### Picking a crystal by density among crystals of two elements

Task: among 13 crystals of two elements, find one with a density of 6.494 g/cm³, within 0.400 g/cm³. Each candidate is calculated separately with PBE in VASP. The following table gives the mean atomic mass, which is known in advance for all candidates:

| candidate | structure | mean atomic mass (u) |
|---|---|---|
| NdSb | rock salt | 133.0 |
| Cs2H3 | P6/mmm | 53.8 |
| AuW | P4/mmm | 190.4 |
| Zn3Se2 | R-3m | 70.8 |
| SiC7 | P1 | 14.0 |
| IrB3 | I4/mmm | 56.2 |
| Ni2Ge | P6_3/mmc | 63.3 |
| GaP2 | P4/mbm | 43.9 |
| Gd3Ru | Im-3m | 143.2 |
| Si2O | Imma | 24.1 |
| Fe4Si | P6/mmm | 50.3 |
| SrCl2 | I4/mmm | 52.8 |
| Ca3P | P6_3/mmc | 37.8 |

Earlier results for crystals of two elements show that those with a higher mean atomic mass mostly have a higher density, and this guides the choice. We start with Zn3Se2. Its density comes out as 6.040 g/cm³. The result is too low, so the search moves to a higher mean atomic mass. For NdSb, with 133.0 u, the value is 6.744 g/cm³. Since the result lies within the tolerance, the search is over and this crystal is the one sought.